Among 16 crystals of two elements, the search looks for one with a band gap of 0.69 eV (within 0.05 eV). Each candidate is calculated separately with PBE+rVV10L in VASP. The crystal structures had been relaxed with PBE+D3(BJ) before these calculations were made. Below, the candidates are listed with their mean atomic mass, which did not need to be calculated for the search.

```
candidate  structure  mean atomic mass (u)
Ta2O5         P2_1/m                 63.13
GaTe           P-6m2                 98.66
MoTe2         P2_1/m                117.05
As2S3           C2/m                 49.20
NbTe2           C2/m                116.04
WTe2          Pmn2_1                146.35
SnSe2      CdI2 type                 92.22
SnO           P4/nmm                 67.35
VCl2            C2/m                 40.61
InS              R3m                 73.44
Sb2S3           C2/m                 67.94
TeSe5             C2                 87.08
InSe             R3m                 96.90
PtSe2      CdI2 type                117.67
VTe2       CdI2 type                102.05
MoSe2       P6_3/mmc                 84.63
```

Among crystals of two elements, earlier results suggest that the band gap mostly falls as the mean atomic mass rises. The search uses this to choose the next candidate. The search starts with WTe2, whose band gap turns out to be 0.00 eV. That is below the target. The next candidate therefore has a lower mean atomic mass: PtSe2, at 117.67 u, which gives 0.00 eV. To bring the result up, the search picks a crystal with a lower mean atomic mass: SnSe2 (92.22 u). It gives 0.31 eV. By a linear estimate from the last two results, the target corresponds to a mean atomic mass near 61.02 u. The closest remaining candidate is Ta2O5 (63.13 u), which yields 2.96 eV. A linear estimate from the last two results places the target near a mean atomic mass of 88.05 u. The closest remaining candidate is TeSe5, at 87.08 u. It gives 0.30 eV. Drawing a straight line through the last two points gives a mean atomic mass of roughly 83.57 u for the target, and the nearest remaining candidate, MoSe2 (84.63 u), yields 0.70 eV. The search stops here, since this crystal is the one that was looked for.